Our aim is a mean nearest-neighbour distance of 2.404 Å for PdIrSi2 (Pmn2_1), within 0.001 Å. The setting to vary is the biaxial strain in the (001) plane, and each run is a PET-MAD-S 1.6 calculation in UPET 0.3.1. Runs can be done at -3, -1.5, 0, +1.5 and +3 %, but not at any setting in between or beyond.

Our starting point is 0 %, which gives 2.398 Å. So far the value is too low. Since stretching a crystal usually moves its atoms apart, the next setting to try is +1.5 %, which gives 2.404 Å. That falls close enough to 2.404 Å, and the search is done.